We look for a maximum zone-centre phonon frequency without LO shift of 252.5 cm⁻¹, within 20.0 cm⁻¹, among 11 crystals of space group P4/mmm. Each candidate is calculated separately. The method is r2SCAN, the unnamed program. For each candidate we already know the mean atomic mass:

```
candidate  mean atomic mass (u)
Nb4CN3                    53.21
TaNb3                    114.92
AgPd2Sn                  109.86
PtMo                     145.52
Al5RhWMo                  64.70
ZrHfCO                    74.43
Na4Mg2CS2                 24.08
Cu2RuMo                   81.03
HfRu2Ge                  113.31
Sr2TiNbO6                 41.20
Al2NiRu                   53.43
```

Earlier results hold a useful hint for crystals of space group P4/mmm. Those with a higher mean atomic mass tend to have a lower maximum zone-centre phonon frequency without LO shift. So the mean atomic mass guides the search. The search begins with Al5RhWMo, which gives 375.8 cm⁻¹. Too high. We need a higher mean atomic mass, so we take ZrHfCO (74.43 u). It gives 537.5 cm⁻¹. This goes against our guide. The result for ZrHfCO is further from the target. Clearly the mean atomic mass does not decide everything. The search goes on. To bring the result down, we look for a crystal with a higher mean atomic mass. TaNb3, at 114.92 u, gives 212.7 cm⁻¹. A linear estimate through the two most recent results gives a mean atomic mass of about 109.96 u. Of the candidates still available, AgPd2Sn lies nearest at 109.86 u, and its result is 186.5 cm⁻¹. Against the rule of thumb, AgPd2Sn takes us away from the target. The mean atomic mass is not the only factor. The search continues. With the last result too low, Cu2RuMo is chosen next for its lower mean atomic mass of 81.03 u. Its calculation gives 254.2 cm⁻¹. With this crystal the search is complete.